### Adjusting biaxial strain in the (001) plane to reach a target mean nearest-neighbour distance in LiInO (P4/mmm)

At which biaxial strain in the (001) plane does LiInO (P4/mmm) have a mean nearest-neighbour distance of 2.146 Å, to within 0.002 Å? Calculations with PBEsol in SIESTA are used to answer this. Runs are possible only at the following settings: -2.25, -1.5, -0.75 and 0 %.

At -1.5 %, the first result is 2.142 Å.

So far the result is too low. It is known that stretching a crystal usually moves its atoms apart. Following this, the search moves to -0.75 % and obtains 2.152 Å. Neither -1.5 % nor -0.75 % is close enough, although these neighbouring settings give results on either side of 2.146 Å. Of the two, -1.5 % is closer, at 2.142 Å. A linear estimate between them reaches the target at roughly -1.20 %.